# Which of the crystals of space group Imm2 that contain selenium reaches the wanted formation energy?

The goal is a formation energy of -0.18 eV/atom, within 0.02 eV/atom, among 11 crystals of space group Imm2 that contain selenium. We calculate candidates one by one with PBEsol in Quantum ESPRESSO. The following table gives the mean atomic mass, known in advance, for each candidate.

```
candidate    mean atomic mass (u)
Zr8Te3SeN8                     65
Hg5TeSe4                      145
Cd5TeSe4                      101
Zn3Te2Se                       88
Zn5TeSe2S2                     68
Ga2SeS2                        57
Zn5TeSe4                       77
ZnCd4Se2S3                     77
ZnCd2Hg2Se5                   109
Cd5TeSeS3                      86
Cu2GeSe3                       73
```

Earlier results for crystals of space group Imm2 that contain selenium suggest a rule of thumb. If the mean atomic mass is higher, the formation energy is mostly higher as well, and this steers the search.

The first candidate is Cd5TeSe4, and its formation energy comes out as -0.51 eV/atom. The value falls short, and ZnCd2Hg2Se5 (mean atomic mass 109 u, which is higher) comes next, giving -0.42 eV/atom. The result is too low. Next comes Hg5TeSe4, whose mean atomic mass is higher at 145 u, and it yields -0.17 eV/atom. The search therefore ends with this crystal as the one we are looking for.